### Tuning the electronic permittivity of AgBr (zinc blende) through the share of Br replaced by Cl

At which share of Br replaced by Cl does the electronic permittivity of AgBr (zinc blende) come to 4.048, within 0.020? Calculations with r2SCAN+D3(BJ) in the unnamed code answer this. The data set covers 0, 25, 75 and 100 % and no intermediate settings.

Starting at 25 % gives a value of 3.934. This is too low, and one run does not show which way to go, so a second run follows at 100 %. It gives 3.565. The last two runs, joined by a straight line, point to about 2 %. The nearest setting available is 0 %, and it gives 4.046. With the target of 4.048 met within the tolerance, the search ends.